### Finding the pressure that gives MoPbO3 (cubic perovskite) a specified volume per atom

At which pressure does the volume per atom of MoPbO3 (cubic perovskite) come to 12.46 Å³, within 0.02 Å³? Calculations with r2SCAN+rVV10, carried out in VASP, are used to answer this. Runs are possible at 0, 2, 4 and 6 GPa, and at no intermediate or other setting.

At 0 GPa, the first calculation yields 12.69 Å³. It is known that pressure lowers the volume per atom. As the value so far is too high, the next setting lies on the side this indicates, and the run at 2 GPa gives 12.57 Å³. The straight line through the two most recent results meets the target at roughly 3.8 GPa. At 4 GPa, the nearest setting available, the result is 12.46 Å³. The target is thus met within the tolerance, and the search concludes after three runs.